**Minimum direct gap of H4C5 (P2_1/c) as a function of pressure, and where it meets the target**

We want to know at which pressure the minimum direct gap of H4C5 (P2_1/c) comes to 3.01 eV, give or take 0.01 eV. The calculations were done with PBEsol+D3(BJ) in GPAW. The relaxation of the structures was done separately, with r2SCAN+D3(BJ), before these calculations. I should say that runs are possible at 0, 0.5, 1 and 1.5 GPa and at nothing in between.

I started at 0 GPa, which gave 3.11 eV. The first run was at one end of the available settings, and its result came out too high. That leaves only the settings on one side, so the next run used 0.5 GPa, which gives 3.05 eV. A linear estimate from the last two runs gives about 0.83 GPa. The next run was therefore at 1 GPa, the nearest available setting, with a result of 3.01 eV. This result is close enough to 3.01 eV, so no further runs are needed. The search took three runs in total.